At which pressure does Rb2S (antifluorite) attain a minimum direct gap of 3.5 eV within 0.1 eV? I address this question with HSE06@PBE in GPAW 26.7.0. The geometries come from an earlier relaxation with PBE, not from the method used for the properties. The settings available to me were 0, 1.5, 3 and 6 GPa, and I have no results in between.

At 0 GPa, the first calculation yields 3.2 eV.
My first result, obtained at one limit of the settings, was below the target. With only one direction left to explore, I ran 1.5 GPa next and obtained 3.5 eV.
This is close enough to 3.5 eV to meet the tolerance, and I stopped there.